Which biaxial strain in the (001) plane brings the effective hole mass of CrMoO6 (Amm2) to 1.56 mₑ? We accept results within 0.01 mₑ. Each run is done with CP2K 2026.2 at the PBEsol level. Runs can be done at 0, +1.2, +2.4 and +3.6 % and nowhere else. Any answer has to come from one of these settings.

We start at 0 %. The result is 1.47 mₑ. Run one sat at the edge of the available settings. The value it gave was too low. So the search can only move one way from here. Next up is +2.4 %, which gives 1.52 mₑ. The last two runs suggest, by a straight line, a setting of about +4.3 %. The closest we can use is +3.6 %. It gives 1.56 mₑ. This value is close enough to the target of 1.56 mₑ. The search took three runs.